The aim is to find which of 12 crystals of three elements has a volume per atom of 22.05 Å³, within 0.60 Å³. The volume per atom is calculated with rev-vdW-DF2 in CP2K, one candidate at a time.

The mean atomic mass of each candidate is known beforehand and appears in the table below.

| candidate | mean atomic mass (u) |
|---|---|
| MgZnSe2 (P-4m2) | 61.91 |
| Ge4Se7S (P3m1) | 72.95 |
| ZrTaSe2 (P-6m2) | 107.53 |
| GeSnSe2 (R-3m) | 87.32 |
| Hf5Se7S3 (Cm) | 102.76 |
| HfTaSe4 (P-6m2) | 112.55 |
| HfTiN2 (P4/mmm) | 63.59 |
| GePbC2 (P3m1) | 75.96 |
| GeSiC2 (R3m) | 31.18 |
| SnTeS (P3m1) | 92.79 |
| WMoO6 (Pmc2_1) | 46.97 |
| Ge2Se3S (P3m1) | 69.04 |

Among crystals of three elements, a higher mean atomic mass has mostly gone together with a larger volume per atom in earlier results, and the search uses this as a guide. The first calculation, for HfTaSe4, yields a volume per atom of 23.18 Å³. As the result exceeds the target, we turn to a crystal with a lower mean atomic mass, namely ZrTaSe2 (107.53 u), which yields 21.72 Å³. This crystal meets the requirement, and the search is complete after two runs.